### Finding the share of S replaced by Se at which Li3PS4 (I-42m) reaches a given formation energy

The formation energy of Li3PS4 (I-42m) depends on the share of S replaced by Se. We seek the setting that gives -0.97 eV/atom, within 0.02 eV/atom, using calculations with PBE+D3(BJ) in CP2K. Runs may be carried out at 0, 25, 50, 75 and 100 %, and at no other settings.

A first calculation at 0 % gives a value of -1.05 eV/atom.

The first run was placed at one end of the range of settings, and its result came out too low. Only settings on one side are left to try, so the search moves to 50 %, which gives -0.89 eV/atom.

A straight line through the last two runs reaches the target at about 25 %. The nearest available setting is 25 %, which gives -0.97 eV/atom.

This agrees with the target within the tolerance, and the search concludes.